# Finding the biaxial strain in the (0001) plane that gives ZnCdSeS (R3m) a wanted volume per atom

For ZnCdSeS (R3m) I look for the biaxial strain in the (0001) plane that brings the volume per atom to 24.53 Å³ within 0.03 Å³. The runs are PET-OMat-S calculations done in UPET 0.3.1. I can only run calculations at the following settings: -1, -0.5, 0, +0.5 and +1 %.

Beginning with +0.5 %, I get 25.02 Å³. So far the result is too high. It is known that stretching a crystal usually gives it more volume. This points me to 0 %, and that run gives 24.84 Å³. Drawing a straight line through the two latest results, I expect the target at roughly -0.86 %. The nearest setting I can use is -1 %. It gives 24.52 Å³. This result lies close enough to 24.53 Å³, and the search ends after three runs.